We search 14 films with (11-20) faces for an electron affinity of 4.816 eV, allowing 0.050 eV. One candidate at a time is calculated with PBE+D3(BJ) in GPAW 26.7.0. All calculations start from structures that had been relaxed with PBEsol.

Previous calculations supply the band gap for all candidates. They are collected in the following table.

| candidate | crystal structure | film | band gap (eV) |
|---|---|---|---|
| Cd2SeS(11-20) | P3m1 | 6.3 Å | 1.963 |
| SnGeSiC(11-20) | P3m1 | 7.4 Å | 0.308 |
| Cd2AsCl(11-20) | R3m | 4.4 Å | 1.862 |
| GaAlAs2(11-20) | R3m | 18.0 Å | 0.886 |
| GaInN2(11-20) | P3m1 | 5.0 Å | 0.651 |
| ZnCdTeSe(11-20) | P3m1 | 8.5 Å | 1.619 |
| AlInSbAs(11-20) | R3m | 8.6 Å | 0.903 |
| AlGa2BAs4(11-20) | P3m1 | 5.8 Å | 0.211 |
| GaAlP2(11-20) | P3m1 | 3.8 Å | 2.107 |
| AlGaSbP(11-20) | P3m1 | 8.2 Å | 1.234 |
| MgZn2CdS4(11-20) | P3m1 | 9.8 Å | 2.354 |
| Ca2BrCl3(11-20) | P-6m2 | 11.8 Å | 4.084 |
| CdTe(11-20) | wurtzite | 11.5 Å | 1.537 |
| Al2GaAs2P(11-20) | P3m1 | 5.9 Å | 0.329 |

The choice of candidate rests on a trend from earlier results for films with (11-20) faces. Those with a larger band gap mostly show a smaller electron affinity.

We start with CdTe(11-20) and obtain 3.797 eV. This is too low, so the next candidate has a smaller band gap: AlGa2BAs4(11-20), at 0.211 eV. It gives 4.838 eV. Its value matches the target of 4.816 eV within the tolerance, so this is the crystal we were looking for.